**Search among crystals that contain scandium for a target minimum direct gap**

This memo sets out a search among 12 crystals that contain scandium for a minimum direct gap of 1.55 eV within 0.20 eV, calculating one candidate at a time with r2SCAN in VASP.

Earlier calculations give the following values of formation energy for the candidates.

| candidate | formation energy (eV/atom) |
|---|---|
| ScGa2InO6 (R3) | -2.447 |
| ScAl2GaN4 (P-42m) | -1.388 |
| Na3ScCl4F2 (I4/mmm) | -2.531 |
| ScAlBN3 (P-3m1) | -0.758 |
| ScAl2In2N5 (I-4m2) | -1.000 |
| ScInO3 (R-3c) | -2.720 |
| Sc6AlInN8 (C2/m) | -1.770 |
| Sc3Ga5N8 (P3m1) | -1.070 |
| ScCuTe2 (P3m1) | -0.911 |
| Y2ScInN4 (I-4m2) | -1.502 |
| SrSc2B2O7 (R32) | -3.196 |
| ScCuS2 (R-3m) | -1.412 |

In crystals that contain scandium, earlier calculations show the minimum direct gap tending to be smaller when the formation energy is higher. Candidates are chosen with this in mind. The first calculation, for Sc3Ga5N8, yields 2.45 eV. Since the value is too high, the search moves to a higher formation energy and takes ScAlBN3 (-0.758 eV/atom), which yields 1.45 eV. This is the crystal sought, and the search ends after two runs.